**Adjustment of pressure to reach a specified mean nearest-neighbour distance for TaGeSnC (P3m1)**

The pressure at which the mean nearest-neighbour distance of TaGeSnC (P3m1) reaches 2.274 Å, within 0.002 Å, is determined from PBEsol calculations performed with VASP. Runs could be performed at 0, 2, 4 and 6 GPa only.

The first run, at 0 GPa, gives 2.301 Å.
The value obtained so far was too high. Since pressure usually brings the atoms closer together, the search was moved to 4 GPa, where 2.273 Å was obtained.
The target of 2.274 Å is thus met within the tolerance, and no further runs were required.